Finding the share of Mg replaced by Sn at which Mg2SiGeN4 (Pc) reaches a target density

At which share of Mg replaced by Sn does the density of Mg2SiGeN4 (Pc) come to 4.79 g/cm³, within 0.10 g/cm³? This was determined from SevenNet-0 calculations in SevenNet. Within this study, runs can be made at 0, 25, 50, 75 and 100 % and at no other setting.

A first calculation at 25 % results in 4.29 g/cm³. A second run at 50 %, made because the first value was too low and the direction not yet known, yields 4.80 g/cm³. This lies within the tolerance, and the search for 4.79 g/cm³ ended after two runs. Exactly 4.79 g/cm³ would follow at approximately 49.5 %, as interpolated between the runs.